We used Quantum ESPRESSO with PBE to work out which share of N replaced by P gave KNaPbN2 (P-4m2) a volume per atom of 23.6 Å³, allowing 0.6 Å³ either way. Only the settings 0, 25, 50, 75 and 100 % are admissible for the calculations.

To begin with we ran at 75 %, and the result was 29.5 Å³. Since the result was too high and one run said nothing about the direction, the next run went at 100 %. It came out at 32.9 Å³.

The linear estimate from the last two runs put the target at about 32 %, so we went to 25 %, the nearest available setting. That gave 24.0 Å³. That landed within the tolerance, which ended the search.